This search concerns MgZnSiO4 (Imma). We want the strain along [010] under uniaxial stress at which its transverse strain is −0.4 %, within 0.1 %. All runs use rigid-ion Morse in LAMMPS 22 Jul 2025. You can run the calculation at -2.4, -1.2, +1.2 and +2.4 %, but at no other setting.

First we calculate at +2.4 %. This gives −0.6 %.

So far the result is too low. We use a known fact here: a crystal that is stretched in one direction usually shrinks across it. This points to −1.2 %, which gives 0.3 %.

We draw a straight line through the last two results. It meets the target at about +1.6 %. We run at +1.2 %, the closest setting we have, and get −0.3 %.

This lies within the tolerance. The search took three runs.

Here are all the runs, listed in the order in which they were done.

```
strain (%)	transverse strain (%)
2.4	-0.6
-1.2	0.3
1.2	-0.3
```